A maximum zone-centre phonon frequency without LO shift of 581.8 cm⁻¹, to within 20.0 cm⁻¹, is sought among 11 crystals of three elements. Each candidate in turn is calculated with PET-OMat-S in UPET 0.3.1.

Earlier calculations provide the bulk modulus of every candidate, as listed in the following table.

```
candidate         bulk modulus (GPa)
TiTa3Si4 (Pm-3m)                 141
LiCrTe2 (P-3m1)                   43
V2AlN (P6_3/mmc)                 163
TiVSi2 (Cmmm)                    145
Sr2MnS4 (I4/mmm)                  54
V5CN4 (I4/m)                     296
Zn3Te2Se (C222)                   52
HfTi2N3 (Immm)                   255
Ni3PtGe4 (Pm)                    132
VMoN2 (Imm2)                     357
Zr2FeAu3 (R-3m)                  139
```

Earlier results for crystals of three elements show that those with a higher bulk modulus mostly have a higher maximum zone-centre phonon frequency without LO shift. This trend, which holds for crystals of three elements, guides the choice of candidates.

The first candidate is TiTa3Si4, with a maximum zone-centre phonon frequency without LO shift of 373.0 cm⁻¹. That falls short, so the next candidate is HfTi2N3, with a higher bulk modulus of 255 GPa. The calculation gives 568.5 cm⁻¹. Being within the tolerance, this crystal satisfies the search, and no further candidates are examined.